This search covers 12 crystals of three elements. The target maximum zone-centre phonon frequency without LO shift is 95 cm⁻¹, with a tolerance of 20 cm⁻¹. One candidate at a time is calculated with PBEsol, using VASP. The following table lists the volume per atom of the candidates. Each value is taken from earlier calculations.

| candidate | volume per atom (Å³) |
|---|---|
| BaMg2Bi2 (P-3m1) | 33.30 |
| SrSi2Pb2 (P-3m1) | 27.95 |
| TlCuSe2 (I-42d) | 25.17 |
| MgGeN2 (Pna2_1) | 11.77 |
| Sc3TlC (Pm-3m) | 18.26 |
| HfTeS (F-43m) | 26.66 |
| NaTlF2 (R-3m) | 16.25 |
| ZrV3C4 (Pm-3m) | 9.80 |
| RbAgI2 (P-3m1) | 35.50 |
| Ba5Se4S (Immm) | 34.43 |
| MnGaPt (half-Heusler) | 17.09 |
| KSnP (P6_3mc) | 28.84 |

Earlier results for crystals of three elements help here. In them, volume per atom and maximum zone-centre phonon frequency without LO shift mostly move in opposite directions. The choice of candidate follows from this.

The first candidate is TlCuSe2. Its maximum zone-centre phonon frequency without LO shift comes out at 203 cm⁻¹. This is above the target. A larger volume per atom should help. KSnP has a volume per atom of 28.84 Å³, and its result is 311 cm⁻¹. The result for KSnP is further from the target than before. This runs against the rule of thumb. Other factors besides the volume per atom play a part. The search continues. Since the result is too high, the next candidate has a larger volume per atom. It is RbAgI2, whose volume per atom is 35.50 Å³. The calculation gives 97 cm⁻¹. The value meets the target of 95 cm⁻¹. The search ends with this crystal.